We look for a crystal with a volume per atom of 16.3 Å³ within 0.3 Å³ among 14 crystals of space group P6_3/mmc that contain germanium. Each candidate gets its own PBEsol calculation in VASP. The table below lists the known mean atomic mass of each candidate.

| candidate | mean atomic mass (u) |
|---|---|
| IrRuGe | 122.0 |
| LiAgGe | 62.5 |
| GdCrGe3 | 85.4 |
| Os3Ge | 160.8 |
| NiSiGe | 53.1 |
| Be3GeC2 | 20.6 |
| Ni3Ge | 62.2 |
| MnFeGe | 61.1 |
| TiGe | 60.2 |
| AgGeB | 63.8 |
| V2GeC | 46.6 |
| FeGe | 64.2 |
| CrNiGe | 61.1 |
| InGeB | 66.1 |

We let earlier results guide the choice: for crystals of space group P6_3/mmc that contain germanium, the volume per atom is mostly larger where the mean atomic mass is higher.

Be3GeC2 comes first. Its volume per atom is 8.6 Å³. The result falls short of the target. Next comes GdCrGe3, whose mean atomic mass is higher at 85.4 u, and it yields 17.5 Å³. Fitting a straight line to the last two results places the target at a mean atomic mass of about 76.7 u. InGeB, at 66.1 u, is the closest of those left, and its result is 18.0 Å³. With InGeB, the value moves the wrong way, which shows that the mean atomic mass is not the only factor. We keep searching. Since the value is too high, we choose V2GeC, with a lower mean atomic mass of 46.6 u, and obtain 11.5 Å³. We need a higher mean atomic mass and take FeGe, with 64.2 u. It returns 16.8 Å³. A straight line through the last two results places the target at a mean atomic mass of about 62.5 u. Among the remaining candidates, LiAgGe comes nearest, with 62.5 u, and gives 16.3 Å³. That matches the target 16.3 Å³ within the tolerance, and the search stops at this crystal after six runs.